Our task is to find, among 13 films with (111) faces, a crystal with an ionisation energy of 7.15 eV, within 0.10 eV. Each candidate is calculated in turn with HSE06@PBE, using GPAW 26.7.0. The geometries entering these calculations come from a prior relaxation with PBE. Earlier calculations provide the band gap for each of the candidates, and we collect these values in the table that follows.

| candidate | crystal structure | film | band gap (eV) |
|---|---|---|---|
| Si4F(111) | – | 13 Å, H-capped, F at the surface | 1.5 |
| C(111) | diamond | 6.2 Å, H-capped | 3.7 |
| Cs2SnCl6(111) | Fm-3m | 18.6 Å | 4.0 |
| Si(111) | diamond | 12.6 Å, H-capped | 1.6 |
| PbF2(111) | fluorite | 10.4 Å | 5.6 |
| BaF2(111) | fluorite | 10.8 Å | 8.0 |
| Cs2SnI6(111) | Fm-3m | 20.9 Å | 1.1 |
| Cd3Br2F4(111) | – | 10 Å, Br at the surface | 3.1 |
| Ca2BrF3(111) | – | 13 Å, Br at the surface | 5.4 |
| K2PtBr6(111) | Fm-3m | 6.1 Å | 2.6 |
| Rb2TeCl6(111) | Fm-3m | 6.1 Å | 3.6 |
| K2PtCl6(111) | Fm-3m | 17.3 Å | 3.3 |
| Li2Te(111) | antifluorite | 11.3 Å | 3.5 |

Among films with (111) faces, a larger band gap has mostly gone together with a higher ionisation energy in earlier results. We use this trend to decide which candidate to try next.

Beginning with Cs2SnCl6(111), we find an ionisation energy of 7.88 eV. As the last result is too high, we pick Cd3Br2F4(111), whose band gap of 3.1 eV is smaller, and find 7.93 eV. Against the rule of thumb, the result for Cd3Br2F4(111) moved away from the target, so the band gap alone does not settle the matter. We proceed with the next step. As the last result is too high, we pick Si(111), whose band gap of 1.6 eV is smaller, and find 5.11 eV. A straight line through the last two results puts the target at a band gap of about 2.7 eV. Of the crystals left, K2PtBr6(111) comes nearest, with 2.6 eV, and it gives 7.14 eV. With this result inside the tolerance, we have found the crystal we were looking for.